The goal is to find the biaxial strain in the (010) plane at which the volume per atom of WMo (Cmmm) comes to 15.830 Å³, give or take 0.040 Å³. The tool for this is EAM, run in LAMMPS 22 Jul 2025. Runs were possible at a fixed set of values, namely 0, +1.5, +3 and +4.5 %.

The search begins at +4.5 %, which gives 16.632 Å³. The value stands too high at this point. Because stretching a crystal usually gives it more volume, the right move is clear. The search goes to +1.5 %. There it finds 16.116 Å³. Following a straight line through the last two points leads to about −0.2 %. The nearest setting on offer is 0 %, and it yields 15.845 Å³. This result is close enough to the target of 15.830 Å³. The search is over after three runs.